Target: a minimum optical phonon frequency of 79 cm⁻¹, within 2 cm⁻¹. Candidates: 12 crystals of space group R-3m. Each is calculated with PBEsol in GPAW 26.7.0, one at a time.

Earlier calculations provide the volume per atom for all candidates. They are listed here.

| candidate | volume per atom (Å³) |
|---|---|
| NaScO2 | 11.6 |
| TlBiTe2 | 33.5 |
| SrZrBi2 | 30.9 |
| LaAgO2 | 19.0 |
| Cu3AgO2 | 13.8 |
| KLuF4 | 15.2 |
| TlBiS2 | 26.0 |
| InBiTe2 | 31.9 |
| TlBiSe2 | 28.6 |
| Al2BiP | 20.5 |
| K4CdBi2 | 45.5 |
| CsICl2 | 34.2 |

The choice is guided by earlier results for crystals of space group R-3m. In these, the minimum optical phonon frequency is mostly lower where the volume per atom is larger. We start with InBiTe2, which gives 55 cm⁻¹. The result falls short of the target. We move to TlBiS2, with a smaller volume per atom of 26.0 Å³, and get 44 cm⁻¹. TlBiS2 did not follow the expected trend. Its result moved away from the target, so the volume per atom does not explain everything. The search continues. To bring the value up, a crystal with a smaller volume per atom is chosen. This is KLuF4 (15.2 Å³), which gives 78 cm⁻¹. This crystal matches the target. No further candidates are needed.